I ran PBE in VASP to find the pressure at which GaBPN (P3m1) reaches a minimum direct gap of 0.58 eV. The tolerance was 0.02 eV. Any run would have to use one of 0, 5, 10 and 15 GPa.

Starting at 0 GPa, I got 0.43 eV.

My first run sat at the very end of the available settings. Its value came out too low. So the search can only move in one direction. I ran 5 GPa next. The result is 0.54 eV.

Still short of the target, though in the right direction. At 10 GPa the result is 0.64 eV.

No setting meets the tolerance. 5 GPa and 10 GPa are neighbours, and the target of 0.58 eV falls between their results. Both miss it by too much. The nearest is 5 GPa at 0.54 eV. Interpolating linearly, the target would be reached near 7.0 GPa.